This search targets a volume per atom of 20.5 Å³ (within 0.6 Å³) among 16 crystals that contain germanium. I calculate candidates one by one with LDA in CP2K 2026.2. For guidance, the table below gives the known mean atomic mass of each candidate.

```
candidate,structure,mean atomic mass (u)
AlGe,Cmmm,49.8
GeSeS,C2/m,61.2
ZrSi2Ge2C,Imm2,50.8
Ge3Sn,P-4m2,84.1
Ge4SnSe5,Cm,80.4
Al4GeC2,R3m,29.2
MgZnGeS4,Imma,41.5
GeBi2Te2S2,I-4m2,115.7
Ni4SiGe3,Pmn2_1,60.1
Cu2GeS3,Imm2,49.3
Ni2AgGe,Heusler,74.5
TiNiGe,half-Heusler,59.7
Ge2SnN4,P2_1/m,45.7
Si2GeSn2,Imm2,73.2
Si2Ge4SnPb,I-4,84.1
CaZnGeSb2,P-6m2,84.3
```

Earlier results for crystals that contain germanium show that those with a higher mean atomic mass mostly have a larger volume per atom. I use this trend to guide the choice of the next candidate.

I start with GeBi2Te2S2, whose volume per atom comes out as 28.6 Å³. The result exceeds the target. I therefore choose Ge3Sn, whose mean atomic mass is lower at 84.1 u, and obtain 24.5 Å³. Following a straight line through the last two results, the target should lie near a mean atomic mass of 53.3 u. The closest remaining candidate, ZrSi2Ge2C at 50.8 u, gives 18.6 Å³. The last two results, joined by a straight line, place the target at a mean atomic mass of roughly 61.5 u. I take GeSeS, whose mean atomic mass of 61.2 u is closest, and obtain 20.1 Å³. The value agrees with 20.5 Å³ within the tolerance, so this crystal is the answer to the search.